Setting pressure to obtain a target volume per atom for NiCu7 (Cmmm)

At which pressure would the volume per atom of NiCu7 (Cmmm) come to 11.042 Å³, within 0.050 Å³? This was determined by PBE calculations in VASP 6.6.1. The workflow allowed runs at 0, 4, 8, 12 and 16 GPa and at no other settings.

At 0 GPa, the first run gave 11.807 Å³. At this point the result was too high. It is known that pressure lowers the volume per atom. The search therefore moved to 4 GPa, which gave 11.508 Å³. A linear estimate from the last two runs put the target at about 10.2 GPa, so the next run was made at the nearest available setting, 12 GPa. It gave 11.020 Å³. This met the tolerance, and no further runs were needed. In total, three runs were made.